The aim is a density of 10.51 g/cm³ (tolerance 0.04 g/cm³) for TiTaN2 (P4/mmm), to be reached by adjusting the biaxial strain in the (001) plane. All runs are carried out with Quantum ESPRESSO 7.5 at the AM05 level. Only the settings 0, +1, +2 and +3 % can be used for runs.

Starting at 0 %, the calculation yields 10.75 g/cm³. A value that is too high has been obtained up to this point. Given that stretching a crystal usually lowers its density, the next run is made at +1 %. The result is 10.58 g/cm³. The last step went in the right direction but not far enough, so +2 % is tried next. It gives 10.40 g/cm³. No available setting gives a result within the tolerance. The target of 10.51 g/cm³ lies between the results for +1 % and +2 %, which are neighbouring settings, but neither result is close enough. The closest is obtained at +1 %, with 10.58 g/cm³. A straight line between the two results reaches the target at about +1.4 %.